**SiC (wurtzite): adjusting biaxial strain in the (11-20) plane to reach a set density**

We looked for the biaxial strain in the (11-20) plane at which SiC (wurtzite) has a density of 3.17 g/cm³, to within 0.01 g/cm³, using PET-MAD-S 1.6 in UPET. Calculations could be set up at 0, +0.8, +1.6 and +2.4 % and at no other settings.

Starting at +2.4 %, we obtained 3.08 g/cm³. Because stretching a crystal usually lowers its density and the last result was too low, the next setting followed directly: +0.8 %. Its run gave 3.17 g/cm³. With that, the target was met and the search was closed.